The aim is to identify which of 12 crystals that contain nitrogen has a density of 10.58 g/cm³, within 0.30 g/cm³. The density is calculated for one candidate at a time with rev-vdW-DF2 in CP2K. For guidance, the mean atomic mass of every candidate, known in advance, is tabulated below.

| candidate | structure | mean atomic mass (u) |
|---|---|---|
| HfN | NiAs type | 96.2 |
| Sc2Al2InN5 | C2/m | 32.9 |
| LaZrNO2 | I2_12_12_1 | 55.2 |
| HfNbCN | P4/mmm | 74.4 |
| LaZrN2 | R-3m | 64.5 |
| GaInN2 | R-3m | 53.1 |
| Li4NCl | R-3m | 12.9 |
| GaIn2N3 | Imm2 | 56.9 |
| Sr2BrN | R-3m | 67.3 |
| Nb3Al3N8 | Pm | 33.7 |
| YIn2N3 | Immm | 60.1 |
| ScInN2 | R3m | 46.9 |

Among crystals that contain nitrogen, a higher mean atomic mass has mostly been found together with a higher density in earlier results, and the search is guided accordingly.

Sr2BrN was calculated first and yielded 4.51 g/cm³. Being below the target, the result points to a higher mean atomic mass. For HfN (mean atomic mass 96.2 u), the calculation gave 13.43 g/cm³. Since the value was above the target, HfNbCN was tried next, with a lower mean atomic mass of 74.4 u. The result was 10.73 g/cm³. This is within the tolerance of the target, so this crystal is the one sought, and the search was ended after three runs.